In this example, the question is which of 16 films with (010) faces that contain oxygen has an electron affinity of 5.31 eV, within 0.20 eV. We calculate the electron affinity for one candidate at a time, using PBEsol in Quantum ESPRESSO 7.5. Before we start, let's look at the band gap of each candidate, as found in earlier calculations.

```json
[
  {"candidate": "TiO2(010)", "crystal structure": "Pbca", "film": "13.8 Å", "band gap (eV)": 2.3},
  {"candidate": "NbGaO4(010)", "crystal structure": "Cmmm", "film": "10.0 Å", "band gap (eV)": 1.7},
  {"candidate": "MgZn2CdO4(010)", "crystal structure": "Cm", "film": "6.7 Å", "band gap (eV)": 1.4},
  {"candidate": "CaAl2O4(010)", "crystal structure": "P2_1/m", "film": "3.8 Å", "band gap (eV)": 3.8},
  {"candidate": "BaSnO2(010)", "crystal structure": "P2_1/c", "film": "5.5 Å", "band gap (eV)": 2.6},
  {"candidate": "TiSiN2O(010)", "crystal structure": "Cc", "film": "11.6 Å", "band gap (eV)": 1.9},
  {"candidate": "NaHO(010)", "crystal structure": "P2_1/m", "film": "5.1 Å", "band gap (eV)": 2.5},
  {"candidate": "Ti2N2O(010)", "crystal structure": "Cmc2_1", "film": "9.0 Å", "band gap (eV)": 2.1},
  {"candidate": "Ba2LaSbO6(010)", "crystal structure": "C2/m", "film": "12.1 Å", "band gap (eV)": 2.2},
  {"candidate": "SnSiO4(010)", "crystal structure": "P2_1/c", "film": "6.8 Å", "band gap (eV)": 2.1},
  {"candidate": "Si2As2O(010)", "crystal structure": "Cmc2_1", "film": "6.3 Å", "band gap (eV)": 1.0},
  {"candidate": "MgZnO2(010)", "crystal structure": "Pmmn", "film": "4.2 Å", "band gap (eV)": 2.2},
  {"candidate": "Al4CO4(010)", "crystal structure": "Cmc2_1", "film": "8.6 Å", "band gap (eV)": 0.6},
  {"candidate": "Li4SiGeO6(010)", "crystal structure": "Cm", "film": "4.7 Å", "band gap (eV)": 4.1},
  {"candidate": "Nb2O5(010)", "crystal structure": "Pmmn", "film": "12.9 Å", "band gap (eV)": 1.2},
  {"candidate": "ZnCdO2(010)", "crystal structure": "Pmc2_1", "film": "12.0 Å", "band gap (eV)": 0.4}
]
```

Here a trend helps: among films with (010) faces that contain oxygen, a larger band gap mostly goes with a smaller electron affinity, according to earlier results. This guides which candidate to try next.

The first candidate is Li4SiGeO6(010), and its electron affinity comes out as 1.86 eV.

This is too low, so a crystal with a smaller band gap is taken next: Ti2N2O(010), with 2.1 eV. It gives 2.65 eV.

That falls short, so the next candidate is ZnCdO2(010), with a smaller band gap of 0.4 eV. Its result is 5.20 eV.

This crystal matches the target, which ends the search after three runs.